The goal is a crystal with a minimum direct gap of 1.8 eV, within 0.1 eV. The candidates are 10 crystals of space group P3m1. We compute them one after another with revPBE in PySCF. Before computing these properties, we relaxed each structure with r2SCAN. We list the candidates together with their known mean atomic masses.

| candidate | mean atomic mass (u) |
|---|---|
| ZnSe | 72.18 |
| Pb4Te2SeS | 149.38 |
| ZnS | 48.72 |
| Zn4TeSe2S | 72.39 |
| ZnTe | 96.49 |
| Al3AsP2 | 36.30 |
| Ga3AsP2 | 57.67 |
| LaScO3 | 46.37 |
| MgPbTeSe | 109.52 |
| In3AsP2 | 80.22 |

The choice of candidates follows a trend in earlier results for crystals of space group P3m1. There, a higher mean atomic mass mostly comes with a smaller minimum direct gap.

We compute LaScO3 first and obtain 3.8 eV. Since the value is above the target, we try MgPbTeSe, with a higher mean atomic mass of 109.52 u. This gives 1.8 eV. It matches 1.8 eV within the tolerance. The search ends after two runs.